Among 11 crystals with the zinc-blende structure, which has an elastic constant C44 of 47.65 GPa, within 2.00 GPa? We calculate the elastic constant C44 for one candidate after another with MACE-MPA-0+D3(BJ) in MACE 0.3.16. For each candidate, the volume per atom from earlier calculations is:

| candidate | volume per atom (Å³) |
|---|---|
| InSb | 34.8 |
| GaAs | 22.8 |
| MgSe | 26.1 |
| ZnO | 12.2 |
| BSb | 18.3 |
| CdTe | 35.1 |
| AlAs | 22.8 |
| GaSb | 28.7 |
| CdS | 25.3 |
| ZnSe | 22.8 |
| InP | 26.0 |

In earlier results for crystals with the zinc-blende structure, crystals with a larger volume per atom mostly have a lower elastic constant C44. This rule, which applies to crystals with the zinc-blende structure, directs the search. The first candidate is GaSb. Its elastic constant C44 comes out as 37.89 GPa. The result is below target, so a smaller volume per atom is called for. CdS has 25.3 Å³ and comes out at 22.22 GPa. CdS does not follow the expected trend, and its result lies further from the target. Factors other than the volume per atom play a part. We continue. Since we are below the target, the next candidate should have a smaller volume per atom. We choose BSb, whose volume per atom is 18.3 Å³, and get 70.86 GPa. The value exceeds the target, so the choice moves to a larger volume per atom. GaAs (22.8 Å³) gives 48.88 GPa. The search therefore ends with this crystal.